Here the question is at which biaxial strain in the (010) plane the minimum direct gap of Ta2O5 (Pbam) comes to 4.93 eV (within 0.01 eV). Calculations with HSE06@PBE in GPAW provide the answer. We used structures that had previously been relaxed with LDA. Runs are available at -1.2, 0, +1.2 and +2.4 % and at no other settings.

Beginning at 0 %, we find 4.87 eV.

The value lies below the target. With only one point we cannot tell the direction, so we tried +2.4 % next and obtained 4.78 eV.

A straight line through the last two runs reaches the target at about −1.6 %. The nearest available setting is −1.2 %, which gives 4.94 eV.

That result lies within the tolerance, and no further runs were needed. The search took three runs in total.

All of the runs described above are summarised in the following table, in chronological order.

\begin{tabular}{lr}
\hline
strain (\%) & minimum direct gap (eV) \\
\hline
0 & 4.87 \\
2.4 & 4.78 \\
-1.2 & 4.94 \\
\hline
\end{tabular}